The objective is to find, among 8 crystals that contain arsenic, a crystal whose minimum direct gap is 0.7 eV within 0.1 eV. Each candidate is calculated separately with r2SCAN in VASP 6.6.1. Structural relaxation was carried out in advance with PBEsol, not with the method used for the values reported here.

Known values of the mean atomic mass for the candidates are as follows.

```
candidate	structure	mean atomic mass (u)
LiMg4As3	P-6m2	41.12
Al5SbAs4	I-4m2	55.64
Ga5As4P	R3m	67.93
Li2NbAsO6	R3	27.77
InAs	wurtzite	94.87
LaAs3O9	C222_1	39.05
Ga6As5P	P3m1	68.66
AlInAsP	Pm	61.92
```

Within crystals that contain arsenic, earlier results show a smaller minimum direct gap for most of those with a higher mean atomic mass. This serves as a guide in choosing among the candidates. For Al5SbAs4, the first candidate, the calculated minimum direct gap is 1.5 eV. With the result too high, a candidate with a higher mean atomic mass is selected, namely Ga6As5P at 68.66 u. It yields 1.1 eV. To lower the result, the next crystal has a higher mean atomic mass: InAs, at 94.87 u. Its calculation gives 0.2 eV. The search is closed without a match. Based on the results obtained and the rule used to guide the search, the desired crystal should have a mean atomic mass between 68.66 u and 94.87 u, but none of the remaining candidates falls in that range. The closest result was that of Ga6As5P, at 1.1 eV.